The aim is to find, among 11 films that contain chlorine, one with an ionisation energy of 6.01 eV, to within 0.05 eV. The ionisation energy is calculated with LDA in CP2K 2026.2, one candidate at a time. All structures were relaxed with PBEsol before these calculations.

Earlier calculations supply the band gap for the candidates, tabulated here.

| candidate | crystal structure | film | band gap (eV) |
|---|---|---|---|
| Ag5Br2Cl3(100) | Immm | 7.8 Å | 0.8 |
| Cu2BrCl(010) | Pmc2_1 | 19.8 Å | 0.7 |
| Si3SnCl(100) | – | 13 Å, H-capped, Cl at the surface | 0.8 |
| KTlCl2(10-10) | P-3m1 | 3.7 Å | 3.3 |
| Rb2TiCl6(111) | Fm-3m | 22.8 Å | 2.0 |
| NaAgCl2(110) | P4/mmm | 5.5 Å | 1.5 |
| Al2Ga2SbP2Cl3(100) | – | 10 Å, Sb at the surface | 1.2 |
| CsHClF(010) | Ima2 | 3.4 Å | 4.8 |
| Al2Ga2AsP2Cl3(100) | – | 10 Å, As at the surface | 1.2 |
| Al2Ga2P3Cl3(100) | – | 10 Å, P at the surface | 1.2 |
| RbCl(001) | rock salt | 13.1 Å | 4.6 |

The choice is guided by earlier results for films that contain chlorine: where the band gap is larger, the ionisation energy is mostly higher too.

1. A first calculation, for RbCl(001), gives 6.22 eV.
2. Too high, so the search moves to a smaller band gap and takes KTlCl2(10-10), with 3.3 eV. The result is 6.02 eV.

This crystal is the one sought, and the search ends.